## Tuning the transverse strain of BaTiO3 (R3m) by strain along [0001] under uniaxial stress

At which strain along [0001] under uniaxial stress does the transverse strain of BaTiO3 (R3m) come to -0.18 %? The tolerance is 0.02 %. Runs are done with MACE-MPA-0 in MACE. Calculations can be done for -2, -1, +1 and +2 % and for no other settings.

First setting -1 %. The value comes out as 0.11 %.

The value so far is too high. It is known that a crystal that is stretched in one direction usually shrinks across it. So the next setting is +1 %. It gives -0.09 %.

Drawing a straight line through the two latest runs points to about +1.9 %. So the next run is at +2 %, which gives -0.17 %.

+2 % gives -0.17 %, which meets the target. Three runs were needed.